# Search over pressure for a target mean nearest-neighbour distance in Ba2ZrTiO6 (P4/mmm)

This section describes a search for the pressure that brings the mean nearest-neighbour distance of Ba2ZrTiO6 (P4/mmm) to 2.165 Å, within a tolerance of 0.003 Å. All runs used rigid-ion Morse in LAMMPS. The setting can take only the values 0, 4, 8 and 16 GPa, and no other values were available for the calculations.

The search begins at 0 GPa, with a result of 2.181 Å. At this point the value is too high. It is known that pressure usually brings the atoms closer together. Following this, we chose 4 GPa, which gives 2.165 Å. This is within the tolerance, so the search is complete.